To find out which share of Mg replaced by Zn brought the lattice parameter c of Mg2TeS (P3m1) to 6.852 Å (within 0.010 Å), I did a series of calculations in UPET 0.3.1 with PET-OMAD-S. Runs were possible at 0, 33.3, 66.7, 83.3 and 100 % and at no other settings.

Starting at 83.3 %, I got 6.757 Å. The result fell short of the target, and I did not yet know which way to go, so I ran 33.3 % next to find out. It gave 6.853 Å. With that run inside the tolerance, the search was complete after two runs. Interpolating between the runs, exactly 6.852 Å would have been reached at about 33.8 %.